We search 10 tantalum-doped crystals that contain sulfur for a substitution energy of −0.7 eV, allowing 0.1 eV. One candidate at a time is calculated with rVV10 in the unnamed plane-wave code. Previous calculations supply the change in volume per atom for all candidates. They are collected in the following table.

| candidate | crystal structure | defect | change in volume (%) |
|---|---|---|---|
| NbS3 | P-1 | Ta-doped, cell of 32 atoms | −0.11 |
| Zr2TeSe2S | P3m1 | Ta-doped, cell of 24 atoms | −1.72 |
| Zr2HfTe2Se2S2 | C2 | Ta-doped, cell of 27 atoms | −1.74 |
| VPt3S8 | P-3m1 | Ta-doped, cell of 36 atoms | 1.55 |
| CrMo3Se4S4 | P3m1 | Ta-doped, cell of 36 atoms | 0.34 |
| NbWSe3S | Pmm2 | Ta-doped, cell of 24 atoms | 0.00 |
| NbS2 | CdI2 type | Ta-doped, cell of 27 atoms | 0.15 |
| NbWS4 | P-6m2 | Ta-doped, cell of 24 atoms | 0.06 |
| Zr2TiSe4S2 | P3m1 | Ta-doped, cell of 36 atoms | −1.32 |
| ZrHf3S8 | P-3m1 | Ta-doped, cell of 36 atoms | −1.14 |

Among tantalum-doped crystals that contain sulfur, a larger change in volume per atom mostly goes with a lower substitution energy, as earlier results show. The search uses this to pick candidates. Starting with Ta-doped Zr2HfTe2Se2S2, the substitution energy comes out as 2.0 eV. The result is too high. With a larger change in volume per atom of 0.34 %, Ta-doped CrMo3Se4S4 is next and gives −0.7 eV. This is the crystal sought. It was found after two runs.